**Progress on finding the biaxial strain in the (11-20) plane that gives AlGa2N3 (P3m1) the wanted minimum direct gap**

The question for this part of the work was at what biaxial strain in the (11-20) plane the minimum direct gap of AlGa2N3 (P3m1) comes to 2.499 eV, within 0.020 eV. We answered it with PBE calculations in CP2K 2026.2. Before these calculations, the crystal structures had been relaxed with PBEsol. The set of settings we were able to run comprises -1, 0, +1 and +2 % and nothing else.

At 0 %, the first calculation returned 2.436 eV. That was lower than wanted, but one run could not show which way to go, so we probed at +1 % as well and found 2.260 eV. Since the previous step led away from the target, the next run was placed on the opposite side, at −1 %, giving 2.501 eV. Since this is within the tolerance, the search was complete.